A sequence of runs with CHGNet 0.3.0 in the chgnet package is carried out to identify the biaxial strain in the (0001) plane at which the strain normal to the plane of Zn3HgS4 (P3m1) equals -1.66 % within 0.20 %. The settings considered here are restricted to -2, -1, +1 and +2 %.

The search is begun at -1 %, where 0.92 % is found. It is known that a crystal that is stretched in a plane usually gets thinner across it. With the current value too high, the calculation was therefore repeated at +1 %, which yielded -0.82 %. From a straight line through the two most recent results, the target is expected at about +2.0 %. The run is made at +2 %, the nearest available setting, and gives -1.79 %. The target is thus reached within the tolerance, and the search was completed after three runs.